Adjustment of biaxial strain in the (0001) plane to reach a set density of states near the Fermi level for MnNiP (P-62m)

The question was at which biaxial strain in the (0001) plane the density of states near the Fermi level of MnNiP (P-62m) would be 0.584 states/eV per atom, with a tolerance of 0.007 states/eV per atom. It was answered by runs with PBE+rVV10L in VASP 6.6.1. The crystal structures had been relaxed beforehand with PBE. At no setting other than -1.6, -0.8, 0, +0.8 and +1.6 % was a run possible.

At 0 %, the starting point, the result was 0.641 states/eV per atom. The result was too high, and by itself it could not show the direction to take. A run at -1.6 % followed and gave 0.564 states/eV per atom. Next came -0.8 %, between -1.6 % and 0 %, whose results lay on either side of the target. It gave 0.601 states/eV per atom. Neither -1.6 % nor -0.8 % gave a result within the tolerance, although the two settings were neighbours and their results enclosed the target of 0.584 states/eV per atom. Of the two, -0.8 % was closer, with 0.601 states/eV per atom. The target would have been reached at about -1.17 % on a straight line between them.